Using ABINIT 10.8.3 with PBEsol, we search for the pressure at which YH2F (P4/mmm) has a density of 2.44 g/cm³, to within 0.01 g/cm³. Runs can be done at 0, 1.5, 3 and 6 GPa, but not at any setting in between or beyond.

We start at 3 GPa and get 2.51 g/cm³. The value we have is too high, and we know that pressure raises the density. That points us to 0 GPa. This run gives 2.36 g/cm³. A straight line through the last two runs reaches the target at about 1.6 GPa. The nearest available setting is 1.5 GPa, which gives 2.44 g/cm³. That falls close enough to 2.44 g/cm³, and the search is done.